The target is a mean nearest-neighbour distance of 2.4103 Å for Pd5Si3Ge2 (C2/m), within 0.0010 Å. We calculate with PBEsol in the unnamed code to locate the pressure that gives it. Runs are available at 0, 2, 4 and 6 GPa and at no other setting.

At 4 GPa, the first calculation yields 2.4168 Å.

It is known that pressure usually brings the atoms closer together. As the present result is too high, the search continues with 6 GPa and finds 2.4101 Å.

The value is close enough to the target, so the search concludes after two runs.

An interpolation between the runs places exactly 2.4103 Å at about 5.94 GPa.